Among 15 crystals of space group Immm, a crystal with a volume per atom of 7.971 Å³, within 0.700 Å³, was sought. Candidates were calculated one after another with PBEsol in VASP. The following table lists the known mean atomic mass of each candidate.

```
candidate	mean atomic mass (u)
CuAg2PtSn2	118.6
WB4	45.4
Zn2HgSe3	94.7
ZrTa2C3	81.5
Zr2ZnNiGe2	75.3
La2YSe3	100.6
Ca3Zn4P4	46.0
Mg4AlInB12	20.5
Cs2PtS2	105.0
Hf2InN3	85.6
CoPd2Si6	48.9
CrMo2B12	24.9
Sc2InN3	41.1
AlCoCu2	53.3
ZrGe3O8	36.4
```

Earlier results for crystals of space group Immm showed that those with a higher mean atomic mass mostly had a larger volume per atom, and this guided the choice of candidates.

First, ZrTa2C3 was calculated, with a result of 11.473 Å³. Since the result was too high, the next candidate was chosen with a lower mean atomic mass. This was AlCoCu2 (53.3 u), which gave 11.531 Å³. Contrary to the rule of thumb, AlCoCu2 moved the result away from the target. The mean atomic mass evidently did not decide the outcome on its own, and the search went on. As the result lay above the target, ZrGe3O8 was taken next for its lower mean atomic mass of 36.4 u, and it gave 10.331 Å³. This was too high, so a crystal with a lower mean atomic mass was tried next: CrMo2B12, with a mean atomic mass of 24.9 u. It gave 8.049 Å³. This crystal therefore matched the target of 7.971 Å³, and the search was complete after four runs.